Which of the films with (010) faces meets a target surface energy

Which of 10 films with (010) faces has a surface energy of 0.5 J/m², within 0.1 J/m²? The surface energy is calculated with PBEsol in VASP 6.6.1, one candidate at a time.

Here is the mean nearest-neighbour distance for each candidate, taken from earlier calculations.

| candidate | crystal structure | film | mean nearest-neighbour distance (Å) |
|---|---|---|---|
| Mg4TeSe3(010) | Cm | 10.8 Å | 2.558 |
| AlGaInSb3(010) | Cm | 13.3 Å | 2.675 |
| ZrTiC2(010) | Pmmn | 9.6 Å | 2.002 |
| AgAu(010) | Pmmn | 8.1 Å | 2.836 |
| MgCdHgTe3(010) | Imm2 | 6.9 Å | 2.765 |
| Zr4CN(010) | Cmmm | 11.5 Å | 2.246 |
| ZnCd2Te3(010) | Imm2 | 6.7 Å | 2.683 |
| NiPtGe2(010) | P2_1/m | 3.6 Å | 2.412 |
| RbInBr4(010) | P2_1/c | 7.2 Å | 2.667 |
| AlInAsP(010) | Cc | 8.2 Å | 2.421 |

For films with (010) faces, earlier data suggest the mean nearest-neighbour distance and the surface energy mostly move in opposite directions: a larger mean nearest-neighbour distance usually means a lower surface energy. This steers the search.

1. For the first candidate, NiPtGe2(010), the calculated surface energy is 1.2 J/m².
2. Too high, so the next pick has a larger mean nearest-neighbour distance. That is RbInBr4(010), at 2.667 Å, and it comes out at 0.0 J/m².
3. A linear estimate from the last two results points to a mean nearest-neighbour distance of about 2.561 Å. The closest remaining candidate is Mg4TeSe3(010) (2.558 Å), which gives 0.4 J/m².

This crystal meets the target, so the search is done.